### Search over biaxial strain in the (010) plane for a target minimum direct gap in Sr4ZrTi3O12 (Pmmm)

The aim is to determine the biaxial strain in the (010) plane for which Sr4ZrTi3O12 (Pmmm) attains a minimum direct gap of 2.581 eV, within a tolerance of 0.005 eV. The calculations are carried out in VASP with r2SCAN. Calculations are available only at the following settings: -0.5, 0, +0.5 and +1 %.

A first calculation at 0 % returns 2.567 eV. The result lies below the target. To establish the direction of the trend, a second run is performed at +0.5 %, with the result 2.525 eV. The direction of the last step was wrong. A run on the opposite side, at -0.5 %, gives 2.584 eV. The result is within the tolerance, so no further run is needed. In total, three runs were made. An interpolation between the calculated points places the exact value of 2.581 eV at roughly -0.412 %.